**Search for a given density among crystals that contain silver**

Among 15 crystals that contain silver, the one sought has a density of 8.81 g/cm³, allowing 0.30 g/cm³. Its density is obtained candidate by candidate with PBE in VASP.

Each candidate's mean atomic mass, known beforehand, is given in the following table.

| candidate | mean atomic mass (u) |
|---|---|
| AlCd2Ag (F-43m) | 90 |
| Ag3Ge (Cu3Au type) | 99 |
| AgRh3B4 (Pmm2) | 57 |
| LiAgF2 (P3m1) | 38 |
| SrAgAu4 (Cmmm) | 164 |
| DyAgS2 (R-3m) | 84 |
| CoAg3 (Pmm2) | 96 |
| MgZnAg6 (P4/mmm) | 92 |
| GaInAg2S4 (Ama2) | 66 |
| AlCu2Ag (F-43m) | 65 |
| CdAg (P-3m1) | 110 |
| Ag4Pt3Ir (P-6m2) | 151 |
| NiAgPt2Si4 (Pm) | 84 |
| AgO (P2_1/c) | 62 |
| SrLaAgTeO6 (F-43m) | 56 |

Earlier results for crystals that contain silver show that those with a higher mean atomic mass mostly have a higher density. This guides the choice among the candidates.

1. For DyAgS2, the first candidate, the calculation gives 6.48 g/cm³.
2. Since the result falls short of the target, CdAg follows, its mean atomic mass being higher at 110 u. The result is 9.25 g/cm³.
3. On a straight line through the previous two results, the target falls at a mean atomic mass of about 106 u. Next is Ag3Ge (99 u), giving 9.19 g/cm³.
4. With the result too high, CoAg3 is chosen for its lower mean atomic mass of 96 u. It returns 9.79 g/cm³.
5. Against expectation, the result for CoAg3 moves away from the target, so mean atomic mass is not the only influence. Since the result exceeds the target, AlCd2Ag follows, its mean atomic mass being lower at 90 u. The result is 7.39 g/cm³.
6. With the result too low, MgZnAg6 is chosen for its higher mean atomic mass of 92 u. It returns 8.74 g/cm³.

With this result, the crystal sought has been found, and the search stops after six runs.